Among 12 crystals of four elements, the aim is to find one with a density of states near the Fermi level of 0.168 states/eV per atom, within 0.020 states/eV per atom, by calculating the density of states near the Fermi level with LDA in GPAW 26.7.0 for one candidate after another. Prior to the calculations, rVV10 was used to relax the crystal structures.

The following table gives the known mean atomic mass of each candidate.

```
candidate    structure  mean atomic mass (u)
TaCoTe2Se2       P-6m2                 108.8
PtMoTe2S2         P3m1                 101.7
Si4Ge2PbC3        P3m1                  50.1
HfWTe3S           P3m1                 129.5
Fe2P2Se3S3          Cm                  50.7
Si3Ge2SnC2        P3m1                  46.5
Sn2TeSe2S         P3m1                  92.5
GaB3Sb2N2         Pmm2                  46.7
Si3Sn2Pb2C3       P3m1                  77.2
TiVP2Te6            C2                  92.6
Si2Ge2PbC         P3m1                  70.1
TiSnPb2S6           Pm                  77.3
```

For crystals of four elements, earlier results indicate that the density of states near the Fermi level is mostly higher where the mean atomic mass is higher. The search uses this as a guide.

1. The search starts with GaB3Sb2N2, which gives 0.105 states/eV per atom.
2. That is too low, so a crystal with a higher mean atomic mass comes next: Fe2P2Se3S3, whose mean atomic mass is 50.7 u. It gives 0.699 states/eV per atom.
3. Since the result is too high, the next candidate has a lower mean atomic mass. This is Si4Ge2PbC3, at 50.1 u, and it gives 0.178 states/eV per atom.

The crystal thus meets the target within the tolerance, and the search ended.